The question is which of 11 titanium vacancies has a defect formation energy of 3.25 eV, within 0.50 eV. The defect formation energy is calculated with PBEsol in Quantum ESPRESSO 7.5, one candidate at a time.

For each candidate the outward shift of the neighbours is already known from earlier calculations, and these values are collected in the following table.

| candidate | crystal structure | defect | mean outward shift of neighbours (Å) |
|---|---|---|---|
| Ti4CN3 | P4/mmm | Ti vacancy (next to 4 C and 2 N), cell of 31 atoms | 0.04 |
| TiAlNi2 | Heusler | Ti vacancy, cell of 31 atoms | 0.03 |
| BaTiO3 | Amm2 | Ti vacancy, cell of 29 atoms | 0.19 |
| LiTi2InO6 | R3 | Ti vacancy (site 1 of 2), cell of 39 atoms | 0.32 |
| TiSi | Cmmm | Ti vacancy, +0.8% biaxial strain in the (010) plane, cell of 31 atoms | -0.06 |
| TiSi2 | Fddd | Ti vacancy, cell of 35 atoms | -0.04 |
| Ti3NbSi4 | Pmmm | Ti vacancy (site 3 of 3), −1.2% biaxial strain in the (001) plane, cell of 31 atoms | -0.07 |
| BaSrTi2O6 | R3m | Ti vacancy (site 2 of 2), cell of 29 atoms | 0.20 |
| TiNbAlC | P-3m1 | Ti vacancy, cell of 31 atoms | 0.08 |
| Ti3CN2 | Immm | Ti vacancy (site 2 of 2), cell of 29 atoms | 0.07 |
| ZrTiN2 | C2/m | Ti vacancy (site 1 of 2), cell of 23 atoms | 0.13 |

Within titanium vacancies, previous results suggest that a larger outward shift of the neighbours usually comes with a higher defect formation energy, so the outward shift of the neighbours serves as a guide.

First to be calculated is the Ti vacancy in Ti3NbSi4, which comes out at 1.85 eV. Since the result lies below the target, the next candidate should have a larger outward shift of the neighbours. The crystal the Ti vacancy in TiSi2, with -0.04 Å, gives 2.11 eV. The last two results, taken on a straight line, point to an outward shift of the neighbours of about 0.09 Å, so the Ti vacancy in TiNbAlC is chosen, whose outward shift of the neighbours of 0.08 Å is closest among those left. It gives 6.04 eV. By a linear estimate from the last two results, the target corresponds to an outward shift of the neighbours near -0.01 Å. The closest remaining candidate is the Ti vacancy in TiAlNi2 (0.03 Å), which yields 2.87 eV. The value is close enough to the target of 3.25 eV, so the search ends with this crystal.